We sought the pressure at which the maximum zone-centre phonon frequency without LO shift of Al3Ga2P5 (I-4m2) reaches 466.9 cm⁻¹ within 2.0 cm⁻¹, using PBE calculations in VASP. Calculations are available only at the following settings: 0, 1.5, 3, 4.5 and 6 GPa.

At 4.5 GPa, the calculation gives 481.9 cm⁻¹. This lies above the target. A second run at 3 GPa, needed to determine the direction of change, yields 474.5 cm⁻¹.

From a linear estimate based on the last two runs, the target should be reached near 1.5 GPa. The run at 1.5 GPa, the nearest available setting, gives 466.7 cm⁻¹. The result is within the tolerance, so no further runs were required.

For reference, all calculations are collected below in the sequence in which they were carried out.

| pressure (GPa) | max. phonon at Γ, no LO shift (cm⁻¹) |
|---|---|
| 4.5 | 481.9 |
| 3 | 474.5 |
| 1.5 | 466.7 |